Which of 10 crystals of space group Pm has an effective hole mass of 0.375 mₑ, within 0.020 mₑ? To find out, the effective hole mass is calculated with PBE in VASP 6.6.1 for one candidate at a time.

As a starting point, earlier calculations supply the band gap of each candidate, summarised below.

```json
[
  {"candidate": "Al3GaO6", "band gap (eV)": 3.1},
  {"candidate": "ScGaSb2Te5Se", "band gap (eV)": 0.5},
  {"candidate": "Zn3GeTeSe2S", "band gap (eV)": 0.7},
  {"candidate": "CsLaAl2As2", "band gap (eV)": 0.3},
  {"candidate": "Y2ScIn3N6", "band gap (eV)": 0.8},
  {"candidate": "ScIn2BN4", "band gap (eV)": 0.9},
  {"candidate": "Y2AlGaIn2N6", "band gap (eV)": 1.2},
  {"candidate": "Mg2Zn2TeSeS2", "band gap (eV)": 1.0},
  {"candidate": "AlBP2", "band gap (eV)": 0.7},
  {"candidate": "Cs3KAg2Bi2", "band gap (eV)": 0.7}
]
```

For crystals of space group Pm, earlier results indicate that the effective hole mass is mostly larger where the band gap is larger. The choice of candidates follows this trend.

The first candidate is Mg2Zn2TeSeS2. Its effective hole mass is 0.468 mₑ. To bring the value down, the next candidate is Y2ScIn3N6, with a smaller band gap, namely 0.8 eV. Its result is 0.678 mₑ. With Y2ScIn3N6 the value moves away from the target, which shows that the band gap is not the only factor. We carry on with the search. We are above the target, so a crystal with a smaller band gap comes next. For ScGaSb2Te5Se, with 0.5 eV, the value is 0.442 mₑ. The linear estimate from the last two results is a band gap of about 0.4 eV. Among the remaining crystals, CsLaAl2As2, with 0.3 eV, is nearest, and its value is 0.360 mₑ. This value lies within the tolerance of the target, so this crystal is the one we were looking for.